## Search among crystals that contain cadmium for a target Debye temperature

Which of 15 crystals that contain cadmium has a Debye temperature of 149.61 K, within 8.00 K? Debye temperature is calculated for one candidate at a time with MACE-MPA-0 in MACE 0.3.16. Earlier calculations give the following volume per atom for each candidate.

| candidate | volume per atom (Å³) |
|---|---|
| ZnCdO2 (P-4m2) | 14.52 |
| ZrCdO3 (R32) | 13.91 |
| La2MnCdO6 (R-3) | 13.34 |
| Al4CdCuO8 (F-43m) | 10.33 |
| Al2In2CdHgO8 (Pm) | 12.82 |
| GaCd2AgSe4 (I-42m) | 28.02 |
| Cd3Hg2Te3Se2 (R3m) | 34.41 |
| Mg2Cd2SeS3 (Amm2) | 25.65 |
| Cd2SeS (P4/mmm) | 22.30 |
| SrCd2P2 (P-3m1) | 24.35 |
| Zn3CdHg2S6 (Cm) | 23.37 |
| Li2CdSi2Sn (R3m) | 20.41 |
| ZnCd3S4 (P-43m) | 24.61 |
| CdTe (wurtzite) | 36.86 |
| CdBi2O6 (P4_2/mnm) | 14.68 |

The choice of the next candidate follows a trend seen in earlier results for crystals that contain cadmium: a larger volume per atom mostly comes with a lower Debye temperature. The first candidate is Al2In2CdHgO8. Its Debye temperature is 335.13 K. The result exceeds the target. The next choice, Mg2Cd2SeS3, has a larger volume per atom of 25.65 Å³ and gives 233.77 K. Fitting a straight line to the last two points gives a volume per atom of about 36.30 Å³. CdTe, at 36.86 Å³, is the nearest match left. It yields 147.90 K. This is the crystal being searched for, and the search ends.